**AlB3N4 (P-43m): band gap against strain along [111] under uniaxial stress**

The task is to determine the strain along [111] under uniaxial stress that brings the band gap of AlB3N4 (P-43m) to 5.227 eV, allowing a deviation of 0.030 eV. Each run is a GFN1-xTB calculation in tblite 0.8.0. Consider only 0, +1.5, +3 and +4.5 %, since runs at any other setting are not possible here.

The run at +1.5 % returns 5.070 eV. The value is below the target, and a single point gives no direction. We therefore try +3 %, which gives 4.857 eV. A straight line through the last two runs reaches the target at about +0.4 %. The nearest available setting is 0 %, which gives 5.228 eV. The result is within the tolerance of the target value, so no further run is needed. The search took three runs.